Using SIESTA with PBE+D3(BJ), we screen 11 crystals that contain zinc one by one for a formation energy of -0.8872 eV/atom within 0.0400 eV/atom. From earlier calculations, the candidates have the following mean nearest-neighbour distances:

<table>
<tr><th>candidate</th><th>structure</th><th>mean nearest-neighbour distance (Å)</th></tr>
<tr><td>MgZnCd2Se4</td><td>Imm2</td><td>2.559</td></tr>
<tr><td>ZnS</td><td>wurtzite</td><td>2.344</td></tr>
<tr><td>ZnSe</td><td>wurtzite</td><td>2.472</td></tr>
<tr><td>ZnHgTeSe</td><td>R3m</td><td>2.595</td></tr>
<tr><td>Mg2ZnHgTe3Se</td><td>Pm</td><td>2.644</td></tr>
<tr><td>MgZnCd2Te4</td><td>I-4</td><td>2.723</td></tr>
<tr><td>ZnIn2Se4</td><td>Aem2</td><td>2.554</td></tr>
<tr><td>ZnSn3O4</td><td>Pmm2</td><td>2.140</td></tr>
<tr><td>ZnIn2Te2Se2</td><td>Fmm2</td><td>2.612</td></tr>
<tr><td>Cu2ZnSnSe4</td><td>I-4</td><td>2.456</td></tr>
<tr><td>ZnO</td><td>wurtzite</td><td>1.990</td></tr>
</table>

Among crystals that contain zinc, a larger mean nearest-neighbour distance has mostly gone with a higher formation energy in earlier results, and this guides the search.

For ZnIn2Se4, the first candidate, the formation energy is -0.5621 eV/atom. Since the value lies above the target, we turn to ZnS, whose mean nearest-neighbour distance is smaller at 2.344 Å. It gives -0.8663 eV/atom. The search stops here: this is the crystal sought.